## Screening crystals of space group R-3m for a target minimum direct gap

Calculations with LDA in Quantum ESPRESSO 7.5 are used to identify which of 11 crystals of space group R-3m has a minimum direct gap of 0.5 eV, within 0.1 eV. The candidates are treated one at a time. The calculations were performed on structures relaxed beforehand with rev-vdW-DF2. Prior to the search, the mean atomic mass of each candidate is known. These values are given below.

```
candidate  mean atomic mass (u)
GeBi2Te4                    143
SrMgI4                      103
GePbI2F2                     95
CdPtCl6                      65
La2GeI2                     121
ZnCl2                        45
HfCdCl6                      63
MgPbI4                      123
SnPbI4                      139
MgCl2                        32
BaGeI2F2                     84
```

For crystals of space group R-3m, earlier results indicate that the minimum direct gap is mostly smaller where the mean atomic mass is higher. The choice of the next candidate follows this. A first calculation for MgPbI4 yields 1.8 eV. This is too high, so a crystal with a higher mean atomic mass is taken next: GeBi2Te4, whose mean atomic mass is 143 u. It gives 0.5 eV. Having reached the target after two runs, the search ends with this crystal.